Which of 11 crystals of space group P-3m1 has a minimum direct gap of 3.8 eV, within 0.2 eV? The minimum direct gap is calculated with HSE06@PBE in GPAW, one candidate at a time. The structures used here had been relaxed beforehand with a different method, PBE.

The table below gives the known mean atomic mass of each candidate.

```
candidate     mean atomic mass (u)
MgB2C2                        14.0
BaSr2MgSi2O8                  37.2
KAu3O2                       110.3
Al2InN3                       35.1
CsInI2                       125.4
Na2LiF3                       18.3
NaLiTa2O4                     57.0
Cs3Sb2I9                     127.5
GeSn2Te3                     115.5
Y3Al2GaO9                     35.6
MgCd2O3                       49.5
```

Previous results for crystals of space group P-3m1 point to a simple pattern. Where the mean atomic mass is higher, the minimum direct gap is mostly smaller, and the search follows that.

The first candidate is Na2LiF3, with a minimum direct gap of 8.8 eV. The result is above the target. Moving to a higher mean atomic mass, we try KAu3O2 (110.3 u), which gives 2.7 eV. That is too low, so a crystal with a lower mean atomic mass is next: NaLiTa2O4, whose mean atomic mass is 57.0 u. It gives 2.5 eV. Against the rule of thumb, NaLiTa2O4 took the result further from the target. Clearly mean atomic mass is not the whole story, and we continue. Since the value falls short, we turn to Al2InN3, with a lower mean atomic mass of 35.1 u. The result is 3.9 eV. This crystal fits the target, and the search ends here.